Of 12 crystals of space group Amm2, we looked for one with a density of 3.8 g/cm³ to within 0.2 g/cm³, calculating the density with SevenNet-0 in SevenNet 0.13.0 for one candidate at a time.

The table gives the mean atomic mass of each candidate, known in advance.

\begin{tabular}{lr}
\hline
candidate & mean atomic mass (u) \\
\hline
BaCaNb2O6 & 46 \\
VMnAlB2 & 31 \\
Be3CuO4 & 19 \\
NaLaHf2O6 & 61 \\
Na2CuAuO4 & 46 \\
CaCdS2O8 & 29 \\
MgCd3Se2S2 & 73 \\
FeNiB2 & 34 \\
ZrTiSi4 & 42 \\
Fe3Co7 & 58 \\
Hf3MoN2 & 110 \\
Zr2TiSn3O9 & 49 \\
\hline
\end{tabular}

For crystals of space group Amm2, a higher mean atomic mass had mostly come with a higher density in earlier results, so the search followed that trend. The search began with MgCd3Se2S2, at 4.4 g/cm³. Too high: the next choice was Fe3Co7, whose mean atomic mass was lower at 58 u. The result was 8.8 g/cm³. Contrary to the rule of thumb, Fe3Co7 took the result further from the target. The mean atomic mass alone did not decide the outcome, and we continued. To bring the value down, we picked Be3CuO4, with a lower mean atomic mass of 19 u, and obtained 3.8 g/cm³. This crystal was the one sought, which ended the search.